We search 15 crystals of space group R3m for an elastic constant C13 of 24.6 GPa within 2.0 GPa, running MACE-MPA-0+D3(BJ) in MACE for one candidate after another. Previous calculations provide the volume per atom of every candidate, as listed below.

| candidate | volume per atom (Å³) |
|---|---|
| Hg2PbI6 | 37.2 |
| Al3In2As3P2 | 23.7 |
| CaZnO2 | 14.8 |
| Sn4SeS7 | 23.1 |
| ScBiTe2S | 27.6 |
| Al2TeSe | 27.2 |
| MnCdSe2 | 26.9 |
| CaMgPBr | 23.8 |
| ZnBe3Se3S | 17.7 |
| Zn2PbI6 | 33.7 |
| WSe2 | 20.4 |
| In2AsP | 27.2 |
| Al5Sb2As3 | 24.9 |
| Mg2Pb3SeS4 | 22.9 |
| Cd2PbI6 | 37.1 |

In earlier results for crystals of space group R3m, the elastic constant C13 is mostly lower where the volume per atom is larger. The search relies on this within these crystals.

For CaZnO2, the first candidate, the calculated elastic constant C13 is 67.1 GPa.

That is too high, so a crystal with a larger volume per atom comes next: ScBiTe2S, with a volume per atom of 27.6 Å³. It gives 23.9 GPa.

With this result, the sought crystal is found and the search is complete.